# Tuning the in-plane stress of GaAlN2 (P3m1) through the biaxial strain in the (0001) plane

This study searches for the biaxial strain in the (0001) plane that brings the in-plane stress of GaAlN2 (P3m1) to -6.27 GPa, to within 1.00 GPa, using PET-OMAD-S calculations in UPET. Only the settings -3, -1.5, +1.5 and +3 % were available for the runs.

The first run, at +3 %, gives 11.46 GPa. At this point the result is too high. It is known that more stretching needs more tensile stress. This points the search toward -1.5 %, where the value is -6.73 GPa.

This meets the target of -6.27 GPa within the tolerance, so the search stops after two runs. By interpolation between the results, a value of exactly -6.27 GPa corresponds to about -1.39 %.